### Finding the biaxial strain in the (100) plane that gives TaNbV2O10 (Pm) a chosen band gap

Which biaxial strain in the (100) plane gives TaNbV2O10 (Pm) a band gap of 3.208 eV, within 0.010 eV? We find out by calculation with HSE06 in VASP 6.6.1. The geometries come from an earlier relaxation with r2SCAN. Only the settings -2.4, -1.2, 0, +1.2 and +2.4 % are open to us.

We begin at 0 %. The result is 3.117 eV. We are below the target. To learn the direction, a second run is needed. At −1.2 % it gives 3.204 eV. The result is close enough to 3.208 eV. The search is complete after two runs.